## Finding the biaxial strain in the (001) plane that gives FeSi (P2_13) a chosen density

For FeSi (P2_13), the density depends on the biaxial strain in the (001) plane. We look for the setting that gives 6.583 g/cm³, within 0.010 g/cm³, using PBEsol in VASP. Only a fixed set of settings can be run: -0.8, 0, +0.8 and +1.6 %.

Our first run is at +1.6 %. It yields 6.383 g/cm³.

Here the result is too low. Since stretching a crystal usually lowers its density, we can tell where to look rather than guess. The next run uses +0.8 %, and it yields 6.450 g/cm³.

A linear estimate from the last two runs puts the target at about -0.79 %. The closest setting we can use is -0.8 %, and it gives 6.585 g/cm³.

This is within the tolerance of the target, so the search ends after three runs.